Adjusting pressure to set the density of In2Cu (Amm2)

The aim is to find the pressure at which the density of In2Cu (Amm2) equals 7.66 g/cm³ to within 0.01 g/cm³. Calculations were performed with PET-OMAD-S in UPET. Within this data set, the setting takes the values 0, 0.5, 1, 1.5 and 2 GPa only.

Starting at 1.5 GPa, the calculation gives 7.79 g/cm³.

The result is too high. The side of the next step is fixed by the fact that pressure raises the density, and the run at 0.5 GPa gave 7.66 g/cm³.

The result agrees with the target of 7.66 g/cm³ within the tolerance, so no further runs were made.